### Screening chlorine-doped crystals by substitution energy

One at a time, 14 chlorine-doped crystals are calculated with r2SCAN+rVV10 in the unnamed code until one reaches a substitution energy of 5.264 eV, within 0.200 eV.

The table lists the distance to the site's neighbours for each candidate, taken from earlier calculations.

```
candidate    crystal structure                      defect  mean distance to neighbours (Å)
ZnAlNO                  Pmc2_1  Cl-doped, cell of 32 atoms                            2.312
Si                        Cmcm  Cl-doped, cell of 60 atoms                            2.898
WS2                        R3m  Cl-doped, cell of 48 atoms                            2.517
PbO2                      Pa-3  Cl-doped, cell of 24 atoms                            2.596
Ti3O                     P-31c  Cl-doped, cell of 48 atoms                            2.289
Ta2MoTe2Se4               P3m1  Cl-doped, cell of 36 atoms                            2.470
Pb3SeS2                 I4/mmm  Cl-doped, cell of 30 atoms                            3.105
Sn2SeS                  Pmn2_1  Cl-doped, cell of 32 atoms                            2.908
Al4SeC2S                   I-4  Cl-doped, cell of 64 atoms                            2.563
CaF2                  fluorite  Cl-doped, cell of 48 atoms                            2.591
TaWO4                  P-42_1m  Cl-doped, cell of 24 atoms                            2.405
HfS2                 CdI2 type  Cl-doped, cell of 27 atoms                            2.679
WMo3Te7Se                 P3m1  Cl-doped, cell of 48 atoms                            2.498
LuScAl2O6                P-3m1  Cl-doped, cell of 30 atoms                            2.184
```

Within chlorine-doped crystals, earlier results indicate that the substitution energy is mostly lower where the distance to the site's neighbours is larger. This guides which candidate comes next.

Candidate one is Cl-doped LuScAl2O6, at 6.013 eV. The value exceeds the target, which points to a larger distance to the site's neighbours. Cl-doped Ti3O, with 2.289 Å, gives 5.338 eV. With this result, the crystal sought is found after two runs.